# Searching crystals with the Heusler structure for a target minimum optical phonon frequency

Calculations with MACE-MPA-0 in MACE 0.3.16, performed for one candidate at a time, were used to find which of 10 crystals with the Heusler structure has a minimum optical phonon frequency of 129.9 cm⁻¹, within 5.0 cm⁻¹.

Earlier calculations provide the volume per atom for every candidate, as given below.

```
candidate	volume per atom (Å³)
Ni2AuSb	15.11
HfAu2Sn	20.42
Ni2AuPb	15.75
TiNbAl2	16.94
LiIn2Pd	18.18
TiAl2Ni	13.77
Al2RhRu	13.51
LiAl2Pd	14.16
LiGa2Pd	14.76
Ta2CoMo	15.54
```

The choice of the next candidate was based on earlier results for crystals with the Heusler structure, in which a larger volume per atom mostly accompanies a lower minimum optical phonon frequency.

The first candidate, Al2RhRu, gives a minimum optical phonon frequency of 206.4 cm⁻¹.

With the value above the target, we turned to TiNbAl2, whose volume per atom is larger at 16.94 Å³, giving 26.1 cm⁻¹.

Assuming a linear relation between the last two points, the target corresponds to a volume per atom of roughly 14.97 Å³. Among the candidates left, Ni2AuSb is closest at 15.11 Å³, and it yields 103.7 cm⁻¹.

Following the linear estimate of about 14.49 Å³ for the volume per atom, the next candidate was LiGa2Pd (14.76 Å³), which yields 126.6 cm⁻¹.

Accordingly, this is the crystal being sought, found after four runs.